Which of 12 crystals of three elements has a density of 4.57 g/cm³ within 0.20 g/cm³ is determined by PBE+D3(BJ) calculations in the unnamed plane-wave code, one candidate at a time.

The table lists the known mean atomic mass of every candidate.

```
candidate         structure  mean atomic mass (u)
CsSnBr3    cubic perovskite                 98.27
Tl2Te2O               P-3m1                135.99
Li2SnF3                P3m1                 31.60
KTaO3      cubic perovskite                 53.61
BaTiO3                 Amm2                 46.64
H2C2O                   P-1                  8.41
H2C2O                  P2_1                  8.41
Cr2AlC             P6_3/mmc                 35.75
Sn8TeSe7                 Pm                101.88
Sn2SeO                 R-3m                 83.10
HCO2                   Pbca                 11.25
ZrSiS            PbFCl type                 50.46
```

Among crystals of three elements, a higher mean atomic mass has mostly gone with a higher density in earlier results. The search uses this as a guide. First, BaTiO3 is calculated: 5.97 g/cm³. The value is above the target. A candidate with a lower mean atomic mass, Li2SnF3 at 31.60 u, gives 4.48 g/cm³. The result meets the target of 4.57 g/cm³ within tolerance, and the search ends with this crystal after two runs.